**Finding the biaxial strain in the (001) plane that gives GaCuTe2 (I-42d) a set density**

For GaCuTe2 (I-42d), the biaxial strain in the (001) plane that gives a density of 5.926 g/cm³, within 0.008 g/cm³, is sought with r2SCAN+D3(BJ)-ATM calculations in the unnamed code. The search is limited to runs at -1.6, -0.8, 0, +0.8 and +1.6 %.

At 0 %, the result is 5.984 g/cm³. The current value is too high. As stretching a crystal usually lowers its density, the search steps to +1.6 % and obtains 5.904 g/cm³. The last two runs, joined by a straight line, point to about +1.16 %. +0.8 % is the closest available and gives 5.944 g/cm³. The search ends without a match. The target of 5.926 g/cm³ falls between the results for +0.8 % and +1.6 %, both outside tolerance. +0.8 % comes closest with 5.944 g/cm³, and linear interpolation puts the target at about +1.16 %.